### Matching a target density within crystals of two elements

Target: a density of 7.67 g/cm³, within 0.30 g/cm³. Candidates: 13 crystals of two elements. I calculate them one by one with optB88-vdW, in SIESTA.

The table gives the known mean atomic mass of every candidate.

| candidate | mean atomic mass (u) |
|---|---|
| MgI2 (CdI2 type) | 92.70 |
| GaS (P6_3/mmc) | 50.89 |
| SrO (P4/nmm) | 51.81 |
| RhRu2 (C2/c) | 101.68 |
| MoSi2 (I4/mmm) | 50.71 |
| AlAs (zinc blende) | 50.95 |
| PtS2 (CdI2 type) | 86.40 |
| CdCl2 (R-3m) | 61.10 |
| ScSb (rock salt) | 83.36 |
| ZrIr3 (Cu3Au type) | 166.97 |
| TiMo (Cmmm) | 71.91 |
| Al2O3 (R-3c) | 20.39 |
| WP (WC type) | 107.41 |

For crystals of two elements, I know from earlier results that the density is mostly higher when the mean atomic mass is higher. I pick candidates accordingly.

The first calculation, for AlAs, gives 3.54 g/cm³. Below target. The next choice is PtS2, with a higher mean atomic mass of 86.40 u, giving 7.53 g/cm³. This crystal fits, which ends the search.